The aim was to find the biaxial strain in the (001) plane at which the in-plane stress of Ta3VC4 (P2_1/m) reached −13.62 GPa, within 1.00 GPa. Calculations with PBEsol in VASP were used to answer this. The set of settings at which runs could be made was restricted to -2, -1, +1 and +2 %.

The search began at −1 %, which gave −6.60 GPa. The run left the value too high. As more stretching needs more tensile stress, the setting was moved to −2 %, and the result was −13.60 GPa. The result lay close enough to the target of −13.62 GPa, so the search stopped here.